We want the biaxial strain in the (0001) plane at which GaBO3 (R-3c) has a band gap of 4.22 eV, give or take 0.04 eV. To find it we run LDA calculations with CP2K. The crystal structures were relaxed beforehand with r2SCAN, and these calculations start from those structures. What we have to work with is a fixed set of settings, namely -2.4, -1.2, 0, +1.2 and +2.4 %.

Our opening run at 0 % yields 4.07 eV.

The value falls short, and with only one point we don't know which way to go. A second run at −1.2 % gives 4.25 eV.

That result is within the tolerance, and the search ends.